The task is to find which of 12 crystals of space group P2_1/c has a density of 2.695 g/cm³, within 0.400 g/cm³. The density is calculated for one candidate at a time, with PBE in VASP. The following list gives the known mean atomic mass for all candidates.

```
candidate	mean atomic mass (u)
Mg	24.30
ZrO2	41.07
Ag	107.87
B	10.81
La2O3	65.16
TaBiO	135.31
Ta2F	126.97
P	30.97
DyBe	85.76
ZnS	48.72
CdSe4	85.66
BeCdS4	41.61
```

Earlier results for crystals of space group P2_1/c show that those with a higher mean atomic mass mostly have a higher density, and we use this to guide the choice of the next candidate.

The search starts with Ag, for which the result is 9.929 g/cm³. The result is too high, so we pick Mg, which has a lower mean atomic mass of 24.30 u. Its calculation gives 1.746 g/cm³. A straight line through the last two results puts the target at a mean atomic mass of about 33.99 u. Of the candidates left, P comes nearest with 30.97 u, and it gives 2.416 g/cm³. This is the crystal we were looking for, so the search ends here after three runs.